## Searching crystals of three elements for a target minimum direct gap

We look among 10 crystals of three elements for a minimum direct gap of 1.679 eV within 0.100 eV, calculating one candidate after another with PBEsol in Quantum ESPRESSO 7.5. Known formation energies of the candidates, from earlier calculations:

| candidate | structure | formation energy (eV/atom) |
|---|---|---|
| Mg2Sn3O5 | Imm2 | −1.728 |
| TaVO5 | Pm | −2.554 |
| NaReO4 | I4_1/a | −1.853 |
| GeSn3O8 | I-42m | −1.629 |
| RbK5Br6 | C2/m | −1.862 |
| GeSnO4 | P2_1/m | −1.640 |
| Li2SO4 | Cmcm | −1.960 |
| BaPbS2 | R-3m | −1.331 |
| CsCuCl3 | C222_1 | −1.217 |
| Zn2Cd3Te5 | R3m | −0.359 |

Earlier results for crystals of three elements show that those with a higher formation energy mostly have a smaller minimum direct gap. This guides the choice.

Zn2Cd3Te5 comes first and yields 0.678 eV. Below the target, so a lower formation energy is needed: CsCuCl3, at −1.217 eV/atom, gives 0.468 eV. Against the rule of thumb, CsCuCl3 lands further from the target. Formation energy alone does not decide, and the search goes on. Since the result is below the target, we turn to a crystal with a lower formation energy, namely GeSn3O8 (−1.629 eV/atom). It gives 1.063 eV. A linear estimate places the target near a formation energy of −2.056 eV/atom. Of the remaining candidates, Li2SO4 (−1.960 eV/atom) is closest and yields 6.549 eV. By a straight line through the last two results, the target lies at a formation energy of about −1.666 eV/atom, so GeSnO4 (−1.640 eV/atom) is next: 1.678 eV. The result meets 1.679 eV within the tolerance, and this crystal is the one looked for.